Which of these 12 crystals that contain gallium has a mean nearest-neighbour distance of 1.6539 Å, within 0.0300 Å? To find out, I calculate the mean nearest-neighbour distance for one candidate at a time with SCAN in VASP. For every candidate the mean atomic mass is already available, as shown in the following table.

```
candidate    structure  mean atomic mass (u)
GaMo3            Pm-3n                  89.4
Cr3GaN           Pm-3m                  47.9
Ga2AsP          Pmn2_1                  61.3
TiGa            P4/mmm                  58.8
GaAl3As4         Pm-3m                  56.3
GaInAs2           Aem2                  83.6
Y3Al3Ga2N8          Pm                  37.4
GaSb          wurtzite                  95.7
Ga3InP4          P-4m2                  56.0
Sc3GaN4           R-3m                  32.6
GaB2PN2           P3m1                  25.1
AlGa3In2As6       P31m                  76.3
```

In earlier results for crystals that contain gallium, the ones with a higher mean atomic mass were mostly also the ones with a larger mean nearest-neighbour distance, and that guided the order of the search.

1. The first candidate was GaAl3As4, with a mean nearest-neighbour distance of 2.6363 Å.
2. The result lies above the target. The next candidate was Sc3GaN4, with a lower mean atomic mass of 32.6 u, and it gave 2.2061 Å.
3. That is too high, so the next candidate has a lower mean atomic mass: GaB2PN2, with 25.1 u. It gave 1.6491 Å.

Since that is close enough to 1.6539 Å, this crystal is the one the search was meant to find, and the search ends after three runs.